# Screening crystals of space group R3m for a target Young's modulus

The question is which of 16 crystals of space group R3m reaches a Young's modulus of 274.1 GPa within 10.0 GPa. Calculations with PET-OMAD-S in UPET address one candidate at a time. For each candidate, the volume per atom is already available from earlier calculations. Values are listed below.

| candidate | volume per atom (Å³) |
|---|---|
| Tl3BiSe3 | 29.29 |
| Hg2TeSe | 31.73 |
| BeHgS2 | 19.12 |
| Al2Ga5Bi3As4 | 26.38 |
| ZnIn4As4S | 26.65 |
| ZrVWC2 | 11.95 |
| Ta3C2 | 12.59 |
| Zn5SeS4 | 19.82 |
| AlB3As2P2 | 14.62 |
| Ga4In3Sb2As5 | 26.76 |
| MgZn4Hg3S8 | 21.75 |
| Ga5In2As7 | 24.31 |
| InBP2 | 17.75 |
| Zr3HfWC5 | 12.00 |
| AlN | 10.49 |
| Ge4SnTe2S3 | 22.90 |

The choice relies on earlier results for crystals of space group R3m: where the volume per atom is larger, the Young's modulus is mostly lower. The search begins with BeHgS2, which gives 78.7 GPa. Below target. AlN, whose volume per atom is smaller at 10.49 Å³, gives 289.5 GPa. From a straight line through the last two points, the target corresponds to a volume per atom of about 11.12 Å³. ZrVWC2, at 11.95 Å³, comes nearest among those left and yields 279.3 GPa. This crystal is the one sought. Search complete.